Here's a search for the biaxial strain in the (001) plane at which ZrTi3Si4 (Cc) has a density of 4.50 g/cm³ (tolerance 0.01 g/cm³). All runs are PBE, done in Quantum ESPRESSO. Keep in mind that runs are only possible at -0.75, 0, +0.75 and +1.5 %, so the answer has to be one of those settings.

Starting at 0 %, the result is 4.60 g/cm³. The value so far is too high. Since stretching a crystal usually lowers its density, the next setting to try is +1.5 %, which gave 4.50 g/cm³. Good enough, as it's inside the tolerance, and the search ends there.